You want to know which of 14 films with (11-20) faces comes to a surface energy of 1.65 J/m², give or take 0.05 J/m². I work through them one at a time with MACE-MPA-0+D3(BJ) in MACE 0.3.16. The table below lists the mean nearest-neighbour distance of each candidate from earlier calculations.

| candidate | crystal structure | film | mean nearest-neighbour distance (Å) |
|---|---|---|---|
| GaIn2P3(11-20) | P3m1 | 10.1 Å | 2.4359 |
| Gd2SeO2(11-20) | P-3m1 | 7.7 Å | 2.3518 |
| Mg3Bi2(11-20) | P-3m1 | 7.0 Å | 2.9258 |
| MgCd4Te2Se3(11-20) | R3m | 4.4 Å | 2.6200 |
| CdPbSeS(11-20) | R3m | 6.1 Å | 2.6190 |
| Al4GaSb4P(11-20) | R3m | 8.5 Å | 2.5483 |
| ZrZnO3(11-20) | R3c | 5.3 Å | 1.9716 |
| InCuO2(11-20) | P6_3/mmc | 8.3 Å | 1.9165 |
| MgZnCdO3(11-20) | P3m1 | 5.0 Å | 1.9576 |
| GaInN2(11-20) | R-3m | 6.3 Å | 2.0097 |
| MgHgTeSe(11-20) | R3m | 9.0 Å | 2.6484 |
| ScAlMgO4(11-20) | R3m | 4.9 Å | 1.9013 |
| Al3P2N(11-20) | P3m1 | 5.4 Å | 2.0830 |
| In2AsP(11-20) | P3m1 | 6.4 Å | 2.5575 |

Earlier results for films with (11-20) faces show that those with a larger mean nearest-neighbour distance mostly have a lower surface energy, and I use that to guide the choice.

For MgHgTeSe(11-20), the first candidate, the surface energy comes out at 0.34 J/m². The result falls short, so a crystal with a smaller mean nearest-neighbour distance comes next. For InCuO2(11-20) (1.9165 Å) I get 1.13 J/m². The value is too low. Next is ScAlMgO4(11-20), with a smaller mean nearest-neighbour distance of 1.9013 Å, and it gives 1.62 J/m². This lies within the tolerance, so the search ends with this crystal after three runs.